We look for a crystal among 13 crystals of space group P4/mmm that contain ruthenium with a formation energy of -0.7230 eV/atom, to within 0.0900 eV/atom. Each run covers one candidate, with PBEsol in Quantum ESPRESSO. For guidance, the table gives the mean atomic mass of every candidate, already known.

```
candidate   mean atomic mass (u)
Ag2RhRu                      105
NiRuSi4                       45
ZnRu2Ge                       85
TiNbRu6                       93
RuMoN2                        56
TiGaRu2                       80
Ba2NbRuO6                     56
Al4Co4NiRu                    50
Al4CoPtRu2                    71
TiRu6W                       105
Sr2RuSnO6                     49
HfRuSn2O6                     61
Co2RhRu                       80
```

In earlier results for crystals of space group P4/mmm that contain ruthenium, the formation energy is mostly higher where the mean atomic mass is higher. This is used to pick candidates.

The first calculation, for Sr2RuSnO6, gives -2.0482 eV/atom. Since the value is too low, we pick TiGaRu2, whose mean atomic mass is higher at 80 u. The result is -0.6070 eV/atom. Since the value is too high, we pick Al4CoPtRu2, whose mean atomic mass is lower at 71 u. The result is -0.7413 eV/atom. That matches the target of -0.7230 eV/atom, so this crystal is the one sought. The search ends after three runs.